At which strain along [100] under uniaxial stress does the mean nearest-neighbour distance of Ta2O5 (Cmmm) come to 1.9612 Å? The tolerance is 0.0009 Å. To answer this, I ran SevenNet-0 calculations in SevenNet. Runs are possible only at the following settings: 0, +1.5, +3 and +4.5 %.

The first calculation is at 0 %. The result is 1.9495 Å. So far the result is too low. Since stretching a crystal usually moves its atoms apart, the next setting should be +3 %. The run with +3 % gives 1.9613 Å. The result matches 1.9612 Å within the tolerance. So the search stops after two runs. An interpolation between the runs gives about +2.97 % for exactly 1.9612 Å.